Among 14 crystals of space group I-42d, the goal is a band gap of 0.45 eV, within 0.10 eV. Candidates are calculated individually with MS1 using VASP. From earlier calculations, the volume per atom of each candidate is already known:

```
candidate  volume per atom (Å³)
AlAuTe2                   29.49
TiZnN2                    12.11
MgGeAs2                   24.99
GeSnAs2                   24.98
MgTiN2                    12.55
MgGeN2                    11.68
MgGeP2                    22.12
BeGeN2                     9.16
CdSiP2                    21.33
InAuTe2                   32.72
SiSnP2                    21.62
TiCdN2                    14.06
CdSnP2                    25.80
SiPbAs2                   25.19
```

Earlier results for crystals of space group I-42d suggest that a larger volume per atom usually goes with a smaller band gap, and we use that to guide the choice.

For the first calculation I took MgGeAs2. The result is 1.16 eV.

This is too high. Going to a larger volume per atom leads to AlAuTe2, at 29.49 Å³, which gives 0.52 eV.

So this is the one, and the search ends after two runs.